**Finding a crystal with the right elastic constant C12 among crystals of space group P-6m2 that contain niobium**

The task is to pick, from 14 crystals of space group P-6m2 that contain niobium, the one whose elastic constant C12 is 81.7 GPa within 4.0 GPa. We work through the candidates one by one, using PET-MAD-S 1.6 in UPET. From earlier calculations, we already know the volume per atom of each candidate. They are listed here.

| candidate | volume per atom (Å³) |
|---|---|
| NbW2CN2 | 10.5 |
| HfNbC2 | 11.9 |
| TaNb2CN2 | 11.1 |
| TaNbRuC | 13.8 |
| Ta2Nb3N5 | 10.9 |
| Ti7NbS8 | 15.0 |
| TaNbGe2 | 21.8 |
| Hf7Nb2 | 21.1 |
| Zr7Nb2 | 22.0 |
| Nb3VC2N2 | 12.3 |
| TiNb5N6 | 10.5 |
| Ta2NbCN2 | 11.1 |
| Ta4NbC5 | 11.6 |
| Zr2HfNbN4 | 11.5 |

When we look at earlier results for crystals of space group P-6m2 that contain niobium, a larger volume per atom tends to go with a lower elastic constant C12. That gives us a sensible way to choose. Starting with NbW2CN2, we get an elastic constant C12 of 177.2 GPa. The result is above the target. Following the rule of thumb, we move to a larger volume per atom and choose Hf7Nb2 (21.1 Å³), which gives 79.7 GPa. The search ends with Hf7Nb2, at 79.7 GPa. That meets the target, and it needed two runs.